We seek the pressure at which the density of Ga2O3 (R-3c) comes to 6.336 g/cm³, within 0.009 g/cm³. Each run is a calculation with SevenNet-l3i5+D3(BJ) in SevenNet. The settings open to calculation are 0, 1.5, 3 and 6 GPa.

A first calculation at 3 GPa gives 6.378 g/cm³. The current value is too high. Since pressure raises the density, the setting should move accordingly. The next run uses 0 GPa. Its value is 6.289 g/cm³. The last two runs define a straight line. It meets the target at roughly 1.6 GPa, so the next run is at 1.5 GPa. The value is 6.334 g/cm³. The result falls within the tolerance around the target. The search is complete after three runs.